## Determination of the biaxial strain in the (0001) plane at which Sc3GaO6 (R3) attains a specified minimum direct gap

The minimum direct gap of Sc3GaO6 (R3) is to be brought to 6.44 eV, within 0.02 eV, by adjusting the biaxial strain in the (0001) plane. Each run is a G0W0@PBE calculation in VASP 6.6.1. The geometries were taken from an earlier relaxation with r2SCAN. Calculations are available at the following settings only: -0.5, 0, +0.5 and +1 %.

The initial run is made at 0 % and gives 6.59 eV. This is too high, and a single run cannot show which way to move, so a second run is made at −0.5 %. It gives 6.63 eV. The change moved away from the target, and +0.5 %, in the opposite direction, is tried next, giving 6.45 eV. The result meets the target within the tolerance, and the search stops here, after three runs.